## Adjustment of strain along [110] under uniaxial stress to reach the required uniaxial stress of AlSb (zinc blende)

For AlSb (zinc blende), the strain along [110] under uniaxial stress was sought at which the uniaxial stress equalled 0.83 GPa to within 0.08 GPa. All runs used PBE in Quantum ESPRESSO. The calculations could be set up at -1.5, -0.75, +0.75 and +1.5 % and at no other settings.

The starting point was −1.5 %. The result was −0.80 GPa. It was known that more stretching needs more tensile stress. As the current value was too low, the search moved to −0.75 %, which gave −0.41 GPa. The last two runs, joined by a straight line, indicated about +1.63 %. At +1.5 %, the closest available, the result was 0.83 GPa. The tolerance was met, and the search ended here.